**Selecting the share of Cl replaced by I for a given lattice parameter c in NaCl (rock salt)**

Calculations with PBEsol in VASP are used to find the share of Cl replaced by I at which the lattice parameter c of NaCl (rock salt) matches 10.159 Å, with a tolerance of 0.070 Å. Runs were possible at 0, 33.3, 66.7, 83.3 and 100 % only, and the discussion below is confined to these settings.

Beginning at 100 %, the first run returns 11.070 Å.

The value obtained at the extreme setting used first is too high. This leaves only the settings on one side to be examined, beginning with 66.7 %, for which the calculation gives 10.617 Å.

Drawing a straight line through the two most recent results, the target would be met at approximately 33 %. The calculation is therefore made at 33.3 %, the nearest available setting, and gives 10.198 Å.

The deviation from the target is within the tolerance. The search is accordingly complete after three runs.